PET-OMAD-S calculations in UPET are used to identify, among 15 crystals of space group C2/m, a crystal whose Young's modulus equals 167 GPa within 10 GPa. One candidate is calculated at a time.

For each candidate, the formation energy obtained in earlier calculations is summarised in the table below.

```
candidate   formation energy (eV/atom)
Sc3B2N5                          −0.86
ScAlN2                           −1.63
YSc2AlN4                         −1.71
Ta6SiC5                          −0.40
AlCuAg                           −0.09
Na3YIn2S6                        −1.22
Zr3CN2                           −1.68
Tl2BiSbS4                        −0.39
Al3Cu                            −0.04
Hf6Al2CN                         −0.84
La4AlAgSn2                       −0.62
HfTiN2                           −1.93
LuScN2                           −1.84
KHgS                             −0.69
TiW2SnS8                         −0.71
```

Candidates are selected on the basis that, for crystals of space group C2/m, earlier results mostly link a higher formation energy with a lower Young's modulus.

The search begins with Al3Cu, for which a Young's modulus of 92 GPa is calculated.

The result lies below the target, and the next candidate is therefore Tl2BiSbS4, whose formation energy is lower at −0.39 eV/atom. A value of 57 GPa is obtained.

The result for Tl2BiSbS4 moves away from the target, contrary to the rule of thumb, indicating that formation energy alone does not determine the outcome. The search is continued. A lower formation energy is sought next because the value is too low, and Sc3B2N5, with a formation energy of −0.86 eV/atom, gives 172 GPa.

This crystal is therefore the one sought, and the search was ended after three runs.